**The strain along [0001] under uniaxial stress at which GaIn2P3 (P3m1) reaches the wanted band gap**

For GaIn2P3 (P3m1), we want a band gap of 1.322 eV (within 0.004 eV) and ask which strain along [0001] under uniaxial stress gives it. Calculations with GLLB-SC in GPAW were used to find out. We did not relax the structures in this step. They had already been relaxed with PBEsol. The runs were limited to -0.75, 0, +0.75 and +1.5 %, so no other settings were available to us.

We started at 0 % and got 1.314 eV. Since this is too low and we do not yet know which way the value changes, we also ran +0.75 %, which gives 1.286 eV. We went in the wrong direction there. Switching to the other side, at −0.75 %, gives 1.333 eV. The target of 1.322 eV lies between the results for −0.75 % and 0 %, which are neighbouring settings, but neither result is within the tolerance. The closest one is 0 % with 1.314 eV. A straight line between the two results would reach the target at about −0.32 %.

Below is a table of all the runs mentioned above, kept in the order in which they were run.

| strain (%) | band gap (eV) |
|---|---|
| 0 | 1.314 |
| 0.75 | 1.286 |
| −0.75 | 1.333 |